# Which of the crystals of space group Cm that contain germanium has the band gap I need

Among 9 crystals of space group Cm that contain germanium, I wanted one with a band gap of 0.14 eV, to within 0.02 eV. The band gap was calculated with PBEsol in the unnamed plane-wave code for one candidate at a time. For each candidate the mean atomic mass is already known and given here.

| candidate | mean atomic mass (u) |
|---|---|
| Si5Ge11 | 58.7 |
| GeSb4Te4 | 118.9 |
| SiGe3 | 61.5 |
| Si3Ge | 39.2 |
| Ge2Sb2Te5 | 114.1 |
| Ge | 72.6 |
| Si13Ge3 | 36.4 |
| Si3Ge13 | 64.3 |
| Si9Ge7 | 47.6 |

I chose the next candidate using a trend from earlier results for crystals of space group Cm that contain germanium: where the mean atomic mass is higher, the band gap is mostly smaller.

For Si5Ge11, the first one I calculated, the band gap is 0.29 eV. That is too high, so next is a crystal with a higher mean atomic mass: Ge, with 72.6 u. It gives 0.00 eV. By a straight line through the two latest results, the target lies near a mean atomic mass of 65.9 u. So next is Si3Ge13, at 64.3 u: 0.14 eV. This crystal is the match, and the search is finished after three runs.